## A target volume per atom among crystals of space group P31m

Among 11 crystals of space group P31m, the aim is one with a volume per atom of 20.4 Å³, give or take 0.6 Å³. The volume per atom is calculated with PBE in VASP 6.6.1 for one candidate after another.

The mean atomic mass of every candidate is already known and is listed below.

```
candidate,mean atomic mass (u)
Al5GaSb6,77.9
MgZn5O6,37.3
Ga6As3P2N,59.9
AlGa2In3N6,49.6
HfAlN,73.2
Ga6Sb3As2P,80.4
TiAlN,29.6
Zn5CuO6,40.5
Cu6Br5Cl,68.0
Al6As3PN2,37.1
ZrAlN,44.1
```

Previous results offer a hint for crystals of space group P31m: where the mean atomic mass is higher, the volume per atom is mostly larger too.

Starting with AlGa2In3N6, the calculation gives 13.7 Å³. Since the value is below the target, Cu6Br5Cl follows, its mean atomic mass of 68.0 u being higher. It returns 22.9 Å³. Joining the last two results with a straight line points to a mean atomic mass of roughly 63.0 u. That makes Ga6As3P2N, with 59.9 u, the next choice. It returns 20.4 Å³. That matches the target of 20.4 Å³, so this crystal is the one sought.